We searched 13 crystals of space group P-4m2 for one with a density of 4.319 g/cm³, within 0.100 g/cm³, computing the density of each candidate in turn with LAK in VASP 6.6.1. The mean atomic mass, already known for every candidate, is listed below.

| candidate | mean atomic mass (u) |
|---|---|
| MgZnSe2 | 61.91 |
| SiSn2C | 69.38 |
| GaBAs2 | 57.59 |
| InBN2 | 38.41 |
| Si7Ge8Sn | 56.02 |
| Ga2PN | 46.11 |
| ZnSiP2 | 38.85 |
| Al2PN | 24.74 |
| ZnSnP2 | 61.51 |
| In2AsN | 79.64 |
| NbW7 | 172.47 |
| Si7Sn | 39.41 |
| SiSnC2 | 42.70 |

Earlier results for crystals of space group P-4m2 show that those with a higher mean atomic mass mostly have a higher density, which guides the choice among these candidates.

The search began with Si7Sn, with a result of 2.955 g/cm³. Too low, so a higher mean atomic mass was needed next. Si7Ge8Sn, with a mean atomic mass of 56.02 u, yields 4.033 g/cm³. A linear estimate from the last two results points to a mean atomic mass of about 60.43 u. Among those left, ZnSnP2 (61.51 u) is closest, with a result of 4.349 g/cm³. That is close enough to the target, 4.319 g/cm³, and the search ends with this crystal after three runs.